### The density across crystals of space group Cmc2_1: locating a target value

For 9 crystals of space group Cmc2_1, the density is computed candidate by candidate with LDA in Quantum ESPRESSO until one reaches 8.1 g/cm³ within 0.1 g/cm³.

The following table lists the known mean atomic mass of each candidate.

| candidate | mean atomic mass (u) |
|---|---|
| LaTaO4 | 63.98 |
| Ti2N2O | 27.95 |
| MgZn2O3 | 33.84 |
| LiSi2N3 | 17.52 |
| Si2N2O | 20.04 |
| MgTiSnO5 | 33.86 |
| Al2InN3 | 35.13 |
| AlB2N3 | 15.10 |
| Al2GaN3 | 27.62 |

For crystals of space group Cmc2_1, a higher density is mostly found together with a higher mean atomic mass, according to earlier results. Candidates are chosen accordingly.

1. Starting with AlB2N3, the density is 3.6 g/cm³.
2. The last value lies below the target. Moving to a higher mean atomic mass, LaTaO4 (63.98 u) is calculated, and 8.1 g/cm³ is obtained.

The crystal therefore matches the target of 8.1 g/cm³ within tolerance, after two runs.